Biaxial strain in the (100) plane as a route to a target mean nearest-neighbour distance in Al2GaN3 (I4/mmm)

Calculations with PBEsol in Quantum ESPRESSO are used to find at which biaxial strain in the (100) plane the mean nearest-neighbour distance of Al2GaN3 (I4/mmm) comes to 2.0164 Å, within 0.0020 Å. Runs could be performed at -2.25, -1.5, -0.75 and 0 % and at no other settings.

To begin with, a run at 0 % gives 2.0280 Å.

Here the value was too high, and stretching a crystal usually moves its atoms apart. The next setting chosen on that basis was -1.5 %, giving 2.0048 Å.

Drawing a straight line through the last two results puts the target near -0.75 %, so the next run is at -0.75 %, the closest setting available. It gives 2.0173 Å.

Since this is within the tolerance of the target value, the search was complete after three runs.

For reference, the following table gathers every run described above in the sequence in which it was made.

| strain (%) | mean nearest-neighbour distance (Å) |
|---|---|
| 0 | 2.0280 |
| -1.5 | 2.0048 |
| -0.75 | 2.0173 |